Which of 10 molybdenum vacancies has a defect formation energy of -0.65 eV, within 0.10 eV? The defect formation energy is calculated with PBEsol in the unnamed plane-wave code, one candidate at a time.

For each candidate, the outward shift of the neighbours is known from earlier calculations. The table shows these values.

```
candidate,crystal structure,defect,mean outward shift of neighbours (Å)
Nb4WMo5,P4/mmm,"Mo vacancy (site 1 of 3), cell of 39 atoms",-0.021
ZrMo2,I4_1/amd,"Mo vacancy, −0.8% biaxial strain in the (001) plane, cell of 23 atoms",-0.094
TiMo2SiC4,P3m1,"Mo vacancy (site 3 of 4), cell of 47 atoms",0.218
MoB2,P6_3/mmc,"Mo vacancy, cell of 47 atoms",-0.040
TaMoN2,P-6,"Mo vacancy (site 2 of 3), cell of 35 atoms",0.062
Ti2MoSi2,P4/mbm,"Mo vacancy, cell of 39 atoms",-0.063
Ba2MoO4,I4/mmm,"Mo vacancy, cell of 34 atoms",0.216
Ba3SrMo4O16,P1,"Mo vacancy (site 3 of 4), cell of 23 atoms",-0.046
Ru7Mo,Cmm2,"Mo vacancy, cell of 31 atoms",-0.025
NiMoP,P-62m,"Mo vacancy, cell of 26 atoms",-0.020
```

Earlier work on molybdenum vacancies links outward shift of the neighbours to defect formation energy. A larger outward shift of the neighbours mostly comes with a lower defect formation energy. The choice of candidates follows this. First comes the Mo vacancy in NiMoP. The calculated defect formation energy is 0.77 eV. Since the result is too high, the next choice is the Mo vacancy in TaMoN2, with a larger outward shift of the neighbours of 0.062 Å. The calculation gives -0.59 eV. This crystal meets the target. No further candidates are needed.